Which biaxial strain in the (0001) plane brings the band gap of HfS2 (CdI2 type) to 0.758 eV, give or take 0.006 eV? The answer comes from LDA calculations in GPAW with local orbitals. These calculations start from structures that had already been relaxed with PBE+D3(BJ). No values are stored for settings other than 0, +0.8, +1.6 and +2.4 %.

Starting at 0 % gives a value of 0.678 eV.

A first run at the edge of the range gave a value that was too low. Because settings remain on one side only, +1.6 % is tried next. It gives 0.760 eV.

With the target of 0.758 eV met within the tolerance, the search ends.